Using vdW-DF in SIESTA, we calculate the minimum direct gap of 9 crystals that contain aluminium one by one until one reaches 0.39 eV within 0.07 eV. Before these calculations, all structures had been relaxed with PBEsol.

The mean atomic mass is available for all candidates:

| candidate | mean atomic mass (u) |
|---|---|
| Ga3AlN4 (Cm) | 37 |
| BaAl2SnO6 (R32) | 41 |
| MgAlGaO4 (R3m) | 26 |
| ScAl3O6 (R3) | 22 |
| AlGa2N3 (Cm) | 35 |
| VAlO4 (I4_1/a) | 24 |
| ScAl2Ga5O12 (R3) | 32 |
| Sc2Al2GaInN6 (C2) | 34 |
| Al3GaS6 (Cm) | 34 |

Earlier results show that for crystals that contain aluminium the mean atomic mass and the minimum direct gap mostly move in opposite directions: a higher mean atomic mass, a smaller minimum direct gap. The choice follows this rule.

Starting with VAlO4, we obtain a minimum direct gap of 2.03 eV.

The result is above the target, so the next candidate has a higher mean atomic mass. ScAl2Ga5O12, at 32 u, gives 3.72 eV.

The result for ScAl2Ga5O12 moved away from the target, against the rule of thumb, so mean atomic mass is not all that counts. The search continues. Since the value is too high, we pick BaAl2SnO6, whose mean atomic mass is higher at 41 u. The result is 0.42 eV.

That matches the target of 0.39 eV, so this crystal is the one sought. The search ends after three runs.